Using ABINIT and PBE, we sought the thickness of a hydrogen-capped film with (11-20) faces at which the band gap of Si (P6_3/mmc) comes to 1.31 eV, with a tolerance of 0.05 eV. All crystal structures had been relaxed with LDA before these calculations. The possible settings are 5.7, 7.6, 9.5 and 11.4 Å, and no others.

A first calculation at 7.6 Å yields 1.68 eV. The value is too high. With only one point, the direction is unclear, so we try 9.5 Å, which gives 1.32 eV. That matches 1.31 eV within tolerance, so the search stops here, after two runs.